Goal: a minimum direct gap of 3.95 eV for LaScO3 (P3m1), within 0.01 eV, by varying the pressure. All runs use AM05 in SIESTA. Crystal structures come from a prior relaxation with r2SCAN. Runs are possible only at 0, 4, 8 and 16 GPa.

The search starts at 0 GPa with a result of 3.74 eV. The first run used an end of the available range and gave a value below the target. Only settings on one side remain, so 4 GPa is run next. It gives 3.86 eV.

Drawing a straight line through the last two runs puts the target at about 7.0 GPa. The run at 8 GPa, nearest to it, gives 3.95 eV. This meets the target 3.95 eV within the tolerance. The search ends here, after three runs.

For reference, the runs described above are listed below in the order they were carried out.

| pressure (GPa) | minimum direct gap (eV) |
|---|---|
| 0 | 3.74 |
| 4 | 3.86 |
| 8 | 3.95 |